At which biaxial strain in the (001) plane does the minimum direct gap of GaBAs2 (P-4m2) come to 0.54 eV, within 0.01 eV? We answer this with PBE runs in VASP 6.6.1. We can run the calculations only at -2, -1, 0, +1 and +2 %.

We start at -1 % and get 0.67 eV. That is too high, and one run does not show which way to go. A second run at +1 % gives 0.58 eV.

Drawing a straight line through the last two points puts the target near +1.9 %. At +2 %, the nearest option, we obtain 0.54 eV. That is within the tolerance. The search takes three runs in total.